### Screening crystals of three elements for a target band gap

Target: a band gap of 2.82 eV, within 0.30 eV. Candidates: 17 crystals of three elements. Method: G0W0@PBE in VASP 6.6.1, one candidate per run. We used structures relaxed with r2SCAN. Below, each candidate appears with its known mean atomic mass.

```
candidate,mean atomic mass (u)
Mg2TeS (P4/mmm),52
LiNbO2 (P6_3/mmc),33
NbFeSb (half-Heusler),90
BaTiO3 (cubic perovskite),47
HfTi3O8 (Immm),38
KPbCl3 (cubic perovskite),71
TaNbO5 (Pm),51
ZrWO5 (Pm),51
In2HgTe4 (I-42m),134
YAl3O6 (R3),27
YOF (R-3m),41
ZrHfO4 (P-4m2),56
Pb2TeSe (P4/mmm),155
CsCdCl3 (cubic perovskite),70
NaTaN2 (R-3m),58
SnPbO3 (P4mm),75
GaTlTe2 (I4/mcm),132
```

In earlier results for crystals of three elements, a smaller band gap mostly comes with a higher mean atomic mass. Candidates are chosen with this in mind.

The first candidate is In2HgTe4. Its band gap comes out at 0.94 eV. Since this is too low, a crystal with a lower mean atomic mass is taken next: NbFeSb, with a mean atomic mass of 90 u, which gives 0.31 eV. Against expectation, NbFeSb moved the result away from the target. Mean atomic mass is only part of the picture. The search continues. Since the value is too low, we try BaTiO3. Its mean atomic mass of 47 u is lower. The result is 3.06 eV. This crystal is the one sought, and the search stops.